The question is which shear strain between [110] and [001] brings the mean nearest-neighbour distance of CsRbPb2Br6 (P4/mmm) to 3.207 Å, within 0.001 Å. Calculations with HSE06 in VASP answer it. The set of possible settings is limited to 0, +1.2, +2.4 and +3.6 %.

At +2.4 %, the first result is 3.212 Å. The result lies above the target. With one point, the trend is unknown. The next run, at 0 %, gives 3.220 Å. Fitting a straight line to the last two points puts the target at about +3.9 %. The run at +3.6 %, the nearest option, gives 3.207 Å. This meets the target of 3.207 Å within the tolerance. The search stops after three runs.